The question here is at which pressure the volume per atom of NbSiAs (P4/nmm) reaches 15.7 Å³, within 0.1 Å³. I answered it with PBE calculations in GPAW 26.7.0. Runs are possible only at the following settings: 0, 2, 4 and 6 GPa.

The search begins at 0 GPa. Here the result is 16.3 Å³.

So far the result is too high. Since pressure lowers the volume per atom, the next setting should be 2 GPa. The run with 2 GPa gives 16.1 Å³.

The last two runs define a straight line. This line reaches the target at roughly 6.0 GPa. The run at the nearest setting, 6 GPa, gives 15.7 Å³.

The target of 15.7 Å³ is met within the tolerance. The search took three runs.